Search among cadmium-doped crystals that contain antimony for a given change in volume per atom

Which of these 11 cadmium-doped crystals that contain antimony reaches a change in volume per atom of -0.7 % within 0.1 %? Running them in turn with r2SCAN+rVV10 in the unnamed plane-wave code. Each candidate already has a calculated distance to the site's neighbours. The values are below.

| candidate | crystal structure | defect | mean distance to neighbours (Å) |
|---|---|---|---|
| GaInSb2 | P3m1 | Cd-doped, cell of 36 atoms | 2.76 |
| Ge2Sb4Te7Se | Cm | Cd-doped, cell of 28 atoms | 3.01 |
| AlGa2InSbAs3 | Cm | Cd-doped, cell of 32 atoms | 2.62 |
| Ge3Sb2Se6 | R3m | Cd-doped, cell of 33 atoms | 2.83 |
| BiSb5Te6Se3 | Cm | Cd-doped, cell of 30 atoms | 2.95 |
| Cs3K2AgSb2 | R-3m | Cd-doped, cell of 32 atoms | 2.71 |
| Ge2Sb2Te5 | P-3m1 | Cd-doped, cell of 36 atoms | 2.82 |
| GeSb4Te7 | P-3m1 | Cd-doped, cell of 48 atoms | 3.05 |
| GaSb | zinc blende | Cd-doped, cell of 54 atoms | 2.73 |
| GeSb4Te6S | P-3m1 | Cd-doped, cell of 48 atoms | 3.04 |
| Al2Ga3InSb6 | P31m | Cd-doped, cell of 36 atoms | 2.77 |

We pick using a trend seen before in cadmium-doped crystals that contain antimony. Those with a larger distance to the site's neighbours mostly have a smaller change in volume per atom. The trend is not assumed beyond cadmium-doped crystals that contain antimony.

1. Cd-doped GaSb first. Result: 0.6 %.
2. The value is too high. With a larger distance to the site's neighbours of 2.95 Å, Cd-doped BiSb5Te6Se3 is next and gives -1.4 %.
3. Linear estimate: distance to the site's neighbours near 2.87 Å. Nearest remaining candidate is Cd-doped Ge3Sb2Se6, at 2.83 Å. Got -0.7 %.

That matches the target of -0.7 %. This is the crystal we looked for.